For ScInO3 (R32), I'm looking for the strain along [11-20] under uniaxial stress that gives a minimum direct gap of 3.04 eV ± 0.01 eV, using PBEsol in VASP 6.6.1. The runs are limited to the following settings: -0.8, 0, +0.8 and +1.6 %.

Starting at 0 % gives 3.07 eV.

Above target. To see which way to go, the next run is at +0.8 %, with 3.04 eV.

That meets the target of 3.04 eV within the tolerance. The search is finished.